For Zn3SnTe4 (P4/mmm), the lattice parameter a is to be brought to 4.1758 Å, within 0.0050 Å, by varying the pressure. Calculations with MACE-MPA-0 in MACE 0.3.16 supply the values. Results can be obtained at 0, 1, 2 and 4 GPa, but not at intermediate settings.

A first calculation at 0 GPa yields 4.2172 Å. The current result is too high, and pressure usually shortens the lattice parameters. This points to 1 GPa as the next setting. The run there gives 4.1864 Å. The direction was right and the step too short. At 2 GPa, further on, the value is 4.1592 Å. No available setting reaches the target of 4.1758 Å within the tolerance. It lies between the results for the neighbouring settings 1 GPa and 2 GPa. The closer of these is 1 GPa, which gives 4.1864 Å. By linear interpolation, the target would be reached at about 1.4 GPa.